Using r2SCAN in VASP, we search 9 crystals of space group P4mm that contain platinum for one with a mean nearest-neighbour distance of 2.7560 Å, allowing a deviation of 0.0100 Å. Candidates are calculated one at a time. Before the search begins, the mean atomic mass is known for every candidate. The table lists these values.

```
candidate    mean atomic mass (u)
Al7NiPt2Ru4                  74.4
MnFePdPt                    103.1
TiNb2Cu6Pt                   81.0
Al2CuPt                      78.1
HfTaZnPt                    155.0
TiTaZnPt                    122.3
CoPdPtSi3                    74.1
MnNi9PdPt                    73.7
ZrTaZnPt                    133.2
```

Earlier results for crystals of space group P4mm that contain platinum show that those with a higher mean atomic mass mostly have a larger mean nearest-neighbour distance. We use this to guide the choice of the next candidate.

1. First, we calculate MnNi9PdPt. The result is 2.5244 Å.
2. Since the result is below the target, we look for a higher mean atomic mass. ZrTaZnPt, at 133.2 u, gives 2.7951 Å.
3. The linear estimate from the last two results is a mean atomic mass of about 124.6 u. The closest remaining candidate is TiTaZnPt, with 122.3 u, and it yields 2.7520 Å.

This result meets the tolerance, so this crystal is the one we wanted.